We want to know at which thickness of a hydrogen-capped film with (110) faces the ionisation energy of SiGe (zinc blende) comes to 4.83 eV, give or take 0.03 eV. The calculations were done with PBE in CP2K 2026.2. Keep in mind that we can run it at 4, 6, 7.9 and 9.9 Å, and at no other setting.

Starting at 7.9 Å, the result was 4.68 eV.

This is below the target, but a single run doesn't show which way to move. A second run at 6 Å gave 4.81 eV.

That meets the target within the tolerance, so there was no need to go further. In all, the search used two runs.